Target: a lattice parameter c of 8.4826 Å for TiAl3 (I4/mmm), within 0.0070 Å, set by pressure. Runs use PBEsol in VASP. The choice of setting is restricted to 0, 1.5, 3 and 6 GPa.

At 0 GPa, the first result is 8.5565 Å. So far the value is too high, and pressure usually shortens the lattice parameters. This points to 3 GPa, which gives 8.4802 Å. The result is within the tolerance, so the search stops here, after two runs.